At which pressure does the lattice parameter c of AlFeBi2O6 (P4/mmm) reach 7.573 Å, within 0.004 Å? Calculations with PBEsol in the unnamed code answer this. No setting other than 0, 1.5, 3, 4.5 and 6 GPa can be run.

A first calculation at 3 GPa yields 7.550 Å. So far the result is too low, and pressure usually shortens the lattice parameters. The search therefore moves to 0 GPa, with 7.594 Å. From a straight line through the last two runs, the estimate is 1.4 GPa. The run at 1.5 GPa, nearest to it, gives 7.571 Å. That is within tolerance, so no further run is needed. The search took three runs.